This search fixes the share of Al replaced by Ga for which AlAgO2 (R-3m) reaches a band gap of 2.709 eV, give or take 0.040 eV. Calculations: HSE06, VASP 6.6.1. The structures come from an earlier relaxation with r2SCAN, a different method from the one used here. The setup allows runs at 0, 33.3, 66.7 and 100 % and at no other settings.

Starting point 100 %. Result: 2.059 eV. At the extreme setting tried first, the value is too low, so only one direction is open. The next run takes 33.3 % and returns 2.610 eV. The value moves toward the target but does not reach it, so we go further to 0 %: 2.834 eV. No setting meets the target. The neighbouring settings 0 % and 33.3 % bracket 2.709 eV, yet both miss the tolerance. 33.3 % comes closest at 2.610 eV, and linear interpolation puts the target near 19 %.